At which pressure does the minimum direct gap of ScTa2AlO8 (P2) come to 3.96 eV, within 0.01 eV? I tried to answer this with PBEsol calculations in VASP. Only the following settings could be computed: 0, 4, 8 and 12 GPa.

I began with 0 GPa, which gives 3.78 eV.

Because I had started at an extreme setting and fallen short, there was only one direction left to go. I moved to 8 GPa and obtained 3.92 eV.

A straight line through the last two runs reaches the target at about 10.3 GPa. The nearest setting available is 12 GPa, and it gives 3.96 eV.

That is close enough to the target of 3.96 eV, so the search ends after three runs.